# Setting the mean nearest-neighbour distance of GaN (wurtzite) by biaxial strain in the (0001) plane

Task: find the biaxial strain in the (0001) plane at which the mean nearest-neighbour distance of GaN (wurtzite) reaches 1.9188 Å, within 0.0020 Å. Calculations use Tersoff in LAMMPS 22 Jul 2025. The calculations cover -3, -2, -1 and 0 %. No other settings are available.

We begin at −1 % and get 1.9372 Å. The last result was too high. The next step follows because stretching a crystal usually moves its atoms apart. It is −3 %, which gives 1.9175 Å. This is within the tolerance. The search ends after two runs.